Calculations with PBE+D3(BJ)-ATM, run in the unnamed plane-wave code, are used here to find which of 11 crystals of space group P3m1 has a volume per atom of 10.300 Å³, within a tolerance of 0.300 Å³, testing one candidate at a time. The mean atomic mass needs no new calculation, since it is known for every candidate. Here it is.

```
candidate  mean atomic mass (u)
W2Te3Se                   138.2
NaLiS2                     23.5
ZrTiSe2S2                  60.2
GaCuSeS                    61.1
GaInSeS                    73.9
GaTlSeS                    96.3
NaLiSe2                    47.0
NaLiTe2                    71.3
MgZnAsF                    45.9
NaLiO2                     15.5
GaAgSeS                    72.2
```

The choice of candidates is guided by what earlier results show for crystals of space group P3m1: a higher mean atomic mass usually comes with a larger volume per atom.

First in line is GaTlSeS, with a result of 25.787 Å³. This is too high, so the next candidate should have a lower mean atomic mass: NaLiO2, with 15.5 u. It gives 10.351 Å³. That result lies within the tolerance, which makes this crystal the one being sought. The search ends after two runs.